## Searching among crystals that contain iridium for a chosen density

There are 12 crystals that contain iridium to choose from, and the target is a density of 17.0 g/cm³, within 0.4 g/cm³. Each candidate gets its own LDA calculation in SIESTA. The mean atomic mass of every candidate is already known and is listed below.

| candidate | structure | mean atomic mass (u) |
|---|---|---|
| IrRu | WC type | 147 |
| Al4Ni2AgIr | P4/mmm | 66 |
| Cu2Ir | I4/mmm | 106 |
| IrP2 | P2_1/c | 85 |
| ZrZnIr2 | Heusler | 135 |
| AlIr | CsCl type | 110 |
| IrWO4 | Cmmm | 73 |
| IrMoO5 | Amm2 | 53 |
| Al6CoCu4Ir | P2/m | 56 |
| HfNiIrSi2 | Cccm | 97 |
| Al6RhIr5 | P4/mmm | 102 |
| Nb3Ir | Pm-3n | 118 |

A useful pattern holds for crystals that contain iridium in earlier results: a higher mean atomic mass mostly comes with a higher density.

1. A calculation for IrP2 opens the search and yields 9.4 g/cm³.
2. To bring the value up, a crystal with a higher mean atomic mass is chosen: IrRu, at 147 u. It gives 18.1 g/cm³.
3. Joining the last two results with a straight line points to a mean atomic mass of roughly 139 u. That makes ZrZnIr2, with 135 u, the next choice. It returns 15.0 g/cm³.

In the end, no crystal turned up. Between 135 u and 147 u is where the mean atomic mass of the sought crystal ought to fall, according to both the rule behind the search and the values obtained so far, but every candidate not yet tried lies outside that band. The best near miss was IrRu, at 18.1 g/cm³.